Among 12 films that contain indium, we look for one whose surface energy comes to 0.47 J/m² within 0.04 J/m², calculating the surface energy with PBEsol in GPAW for one candidate after another. As a starting point, the following table lists the mean nearest-neighbour distance for each candidate, as known from earlier calculations.

| candidate | crystal structure | film | mean nearest-neighbour distance (Å) |
|---|---|---|---|
| GaIn2BiSb2(010) | Imm2 | 6.9 Å | 2.77 |
| ZnInAgTe3(010) | Cm | 8.9 Å | 2.65 |
| In4CuAu(100) | I422 | 10.2 Å | 2.73 |
| ScIn3(111) | Cu3Au type | 10.3 Å | 3.06 |
| Al2InAsP2(100) | Imm2 | 8.0 Å | 2.39 |
| InAs(001) | rock salt | 11.3 Å | 2.77 |
| Ga4In2Au3(10-10) | P-3m1 | 7.7 Å | 2.62 |
| AlInO3(10-10) | P6_3/mmc | 11.3 Å | 1.92 |
| AlGaInAs3(010) | Imm2 | 8.2 Å | 2.48 |
| InBi(110) | zinc blende | 14.2 Å | 2.89 |
| Al5InN6(010) | C2/m | 4.4 Å | 2.03 |
| Sc4InN5(001) | I4/m | 6.8 Å | 2.19 |

Earlier results for films that contain indium show that those with a larger mean nearest-neighbour distance mostly have a lower surface energy. This guides the choice among the candidates.

Taking AlGaInAs3(010) as the first candidate, we obtain a surface energy of 0.66 J/m².

This is too high, so a crystal with a larger mean nearest-neighbour distance comes next: Ga4In2Au3(10-10), whose mean nearest-neighbour distance is 2.62 Å. It gives 0.91 J/m².

With Ga4In2Au3(10-10) the result moves away from the target rather than towards it. The mean nearest-neighbour distance is thus not all that matters, though it still guides the further search. Being too high, this points towards a larger mean nearest-neighbour distance. The candidate GaIn2BiSb2(010), with a mean nearest-neighbour distance of 2.77 Å, gives 0.47 J/m².

The calculation for GaIn2BiSb2(010) gives 0.47 J/m², which meets the target, so GaIn2BiSb2(010) is the crystal sought.